Which of 9 crystals that contain magnesium has an elastic constant C44 of 45 GPa, within 2 GPa? We calculate the elastic constant C44 with SevenNet-l3i5 in SevenNet, one candidate at a time.

From earlier calculations we already know the formation energy of every candidate. Here they are:

```
candidate	structure	formation energy (eV/atom)
MgCd2SeS2	P3m1	-0.866
Mg4CdO5	I4/mmm	-2.286
Mg3Cd3SeS5	P3m1	-0.996
MgIn4CdO8	F-43m	-1.664
MgSc3O	Pm-3m	-1.352
MgZnF4	P-42_1m	-2.964
MgHg2S3	P3m1	-0.547
MgMn2Ni4Si	R-3m	-0.294
Mg5ZnSe6	R3	-1.153
```

For crystals that contain magnesium, a higher formation energy mostly goes with a lower elastic constant C44, according to earlier results. This helps us decide which candidate to try.

Our first run is for Mg4CdO5, which gives 84 GPa. That is too high, so the next candidate should have a higher formation energy: Mg3Cd3SeS5, with −0.996 eV/atom. It gives 14 GPa. A linear estimate gives a formation energy of about −1.567 eV/atom for the target. The nearest remaining candidate is MgIn4CdO8 (−1.664 eV/atom), which gives 62 GPa. A straight line through the last two results puts the target at a formation energy of about −1.427 eV/atom. Of the remaining candidates, MgSc3O (−1.352 eV/atom) comes nearest, and it gives 44 GPa. This lies within the tolerance of the target, so we have found our crystal.